For 11 crystals of space group P-6m2, the question is which one has a maximum zone-centre phonon frequency without LO shift of 450.46 cm⁻¹, give or take 7.00 cm⁻¹. The maximum zone-centre phonon frequency without LO shift of each candidate is calculated in turn with PBE+D3(BJ) in GPAW. Earlier calculations give the volume per atom for every candidate, as listed here.

```
candidate	volume per atom (Å³)
In2SeS	27.50
InS	25.95
GaInSe2	26.68
Al2B2AsPN2	14.51
Ga2TeSe	27.29
GaS	21.70
TaMoSe4	20.49
WMoS4	17.33
Mo3SnS8	18.33
WTeS	20.43
ZrWS4	19.28
```

Among crystals of space group P-6m2, a larger volume per atom has mostly gone with a lower maximum zone-centre phonon frequency without LO shift in earlier results, and the search uses this as a guide.

The first candidate is Ga2TeSe, and its maximum zone-centre phonon frequency without LO shift comes out as 297.19 cm⁻¹.

That is too low, so a crystal with a smaller volume per atom comes next: InS, with 25.95 Å³. It gives 288.71 cm⁻¹.

This does not fit the rule of thumb: the result for InS is further from the target, showing that volume per atom alone does not settle it. The search continues. Since the value is below the target, a candidate with a smaller volume per atom is chosen: GaS, at 21.70 Å³. Its result is 368.47 cm⁻¹.

A linear estimate from the last two results gives a volume per atom of about 17.33 Å³. With 17.33 Å³, WMoS4 is the closest of the remaining crystals, and it yields 467.76 cm⁻¹.

A straight line through the last two results puts the target at a volume per atom of about 18.09 Å³. Of the remaining candidates, Mo3SnS8 comes nearest (18.33 Å³), and it gives 450.59 cm⁻¹.

That makes it the crystal sought, and the search stops after five runs.